### Finding the pressure that gives ScRu (CsCl type) a chosen Fermi velocity

The question here is which pressure brings the Fermi velocity of ScRu (CsCl type) to 5.678 ×10⁵ m/s, with a tolerance of 0.030 ×10⁵ m/s. The runs were done with TPSS in VASP 6.6.1. Runs are possible only at the following settings: 0, 4, 8, 12 and 16 GPa.

The first run, at 0 GPa, gives 5.489 ×10⁵ m/s. Since the first run already used a setting at the edge of the range and gave too low a value, only one direction is left. The run with 8 GPa gives 5.826 ×10⁵ m/s. A linear estimate from the last two runs puts the target near 4.5 GPa. We run at 4 GPa, the closest setting available, and get 5.661 ×10⁵ m/s. The result lies within the tolerance, and the search is done after three runs.